**Picking a crystal by its ionisation energy: a look at films with (001) faces that contain hydrogen**

Out of 13 films with (001) faces that contain hydrogen, which one comes to an ionisation energy of 3.412 eV, within 0.100 eV? We check the candidates one after another with PBEsol in GPAW.

From previous calculations, the candidates have these values of band gap:

| candidate | crystal structure | film | band gap (eV) |
|---|---|---|---|
| SrH2(001) | Pnma | 18.0 Å | 2.84 |
| Rb2CaH4(001) | – | 15 Å, H at the surface | 3.02 |
| RbH(001) | rock salt | 11.9 Å | 2.77 |
| NaBH4(001) | P4_2/nmc | 8.7 Å | 5.80 |
| Li4PH(001) | I4_1/a | 12.1 Å | 1.26 |
| NaH(001) | rock salt | 16.8 Å | 3.26 |
| Sr4H7Br(001) | – | 14 Å, Br at the surface | 3.10 |
| NaAsHF5(001) | – | 8 Å, H at the surface | 5.56 |
| Rb2CaH3F(001) | – | 15 Å, F at the surface | 2.96 |
| NaHS(001) | P2_1/m | 11.6 Å | 3.14 |
| AlH3(001) | Pnnm | 8.6 Å | 2.09 |
| K2MgH2F2(001) | I4/mmm | 19.9 Å | 3.58 |
| BaH2(001) | Pnma | 15.5 Å | 2.48 |

For films with (001) faces that contain hydrogen, earlier results show that band gap and ionisation energy tend to rise together: a larger band gap mostly means a higher ionisation energy. We use this to pick the next candidate.

We start with AlH3(001), which comes out at 5.667 eV. The value lies above the target. A crystal with a smaller band gap should help, so Li4PH(001) (1.26 eV) is next, giving 3.360 eV. With this result, the search is over: this is the crystal we wanted, found after two runs.